This search uses PET-OMat-S in UPET 0.3.1 to calculate the maximum zone-centre phonon frequency without LO shift of 15 crystals of two elements, one at a time, until one comes to 416 cm⁻¹ within 30 cm⁻¹.

Already known for all candidates is the mean atomic mass, listed below.

```
candidate     structure  mean atomic mass (u)
Sb3N5              Imm2                    54
HfW2        cubic Laves                   182
WAs              I4_1md                   129
NiPd            WC type                    83
LaY2              P-6m2                   106
Co7Cu            P4/mmm                    60
Nb3Pt             Pm-3n                   118
Al2Mo            P4/mmm                    50
CO2              P3_221                    15
V2S5               Cmmm                    37
MoSi2            P6_222                    51
CaSi2              R-3m                    32
Al2Rh      antifluorite                    52
AuSn          NiAs type                   158
Cu3Ru              Pmmm                    73
```

Among crystals of two elements, a higher mean atomic mass has mostly gone with a lower maximum zone-centre phonon frequency without LO shift in earlier results. That is used here to pick candidates.

For the first candidate, Co7Cu, the calculated maximum zone-centre phonon frequency without LO shift is 257 cm⁻¹.

The result is below the target. Moving to a lower mean atomic mass, we try CaSi2 (32 u), which gives 410 cm⁻¹.

That is a match, which ends the search after two runs.